The search covers 14 sodium vacancies. Target: a defect formation energy of 0.70 eV, within 0.10 eV. Each candidate is calculated in turn, with SevenNet-0 in SevenNet.

Each candidate has an outward shift of the neighbours from earlier calculations. These are listed below.

<table>
<tr><th>candidate</th><th>crystal structure</th><th>defect</th><th>mean outward shift of neighbours (Å)</th></tr>
<tr><td>KNaSb2O6</td><td>R3</td><td>Na vacancy, cell of 39 atoms</td><td>0.05</td></tr>
<tr><td>Na5AgF6</td><td>P2/m</td><td>Na vacancy (site 3 of 3), cell of 23 atoms</td><td>0.13</td></tr>
<tr><td>Na4Li2MnCl8</td><td>I4/mmm</td><td>Na vacancy, cell of 29 atoms</td><td>0.01</td></tr>
<tr><td>Na6BrClO2</td><td>Fm-3m</td><td>Na vacancy, cell of 39 atoms</td><td>0.12</td></tr>
<tr><td>Na3InP2O8</td><td>C2/m</td><td>Na vacancy (6-fold site), cell of 41 atoms</td><td>0.10</td></tr>
<tr><td>Na6BrCl5</td><td>Cmmm</td><td>Na vacancy (site 3 of 4), cell of 23 atoms</td><td>0.10</td></tr>
<tr><td>NaS2</td><td>I-42d</td><td>Na vacancy (4-fold site), cell of 23 atoms</td><td>0.11</td></tr>
<tr><td>NaCd3</td><td>Fm-3m</td><td>Na vacancy, cell of 31 atoms</td><td>−0.38</td></tr>
<tr><td>NaRhO2</td><td>R-3m</td><td>Na vacancy, cell of 27 atoms</td><td>0.06</td></tr>
<tr><td>NaAlO2</td><td>R-3m</td><td>Na vacancy, +1.2% biaxial strain in the (0001) plane, cell of 27 atoms</td><td>0.05</td></tr>
<tr><td>Na2LiF3</td><td>P-3m1</td><td>Na vacancy, cell of 23 atoms</td><td>0.13</td></tr>
<tr><td>Na5ReO6</td><td>C2/m</td><td>Na vacancy (site 3 of 3), cell of 35 atoms</td><td>0.07</td></tr>
<tr><td>NaCrSeS</td><td>R3m</td><td>Na vacancy, cell of 27 atoms</td><td>0.01</td></tr>
<tr><td>NaFeAs</td><td>P4/nmm</td><td>Na vacancy, cell of 23 atoms</td><td>0.00</td></tr>
</table>

The choice is guided by earlier results for sodium vacancies. There, a larger outward shift of the neighbours usually means a higher defect formation energy. First up: the Na vacancy in Na6BrCl5, with a calculated defect formation energy of 3.49 eV. Too high. The Na vacancy in NaFeAs, with a smaller outward shift of the neighbours of 0.00 Å, comes next. It yields 0.76 eV. This is the crystal that was looked for. The search took two runs.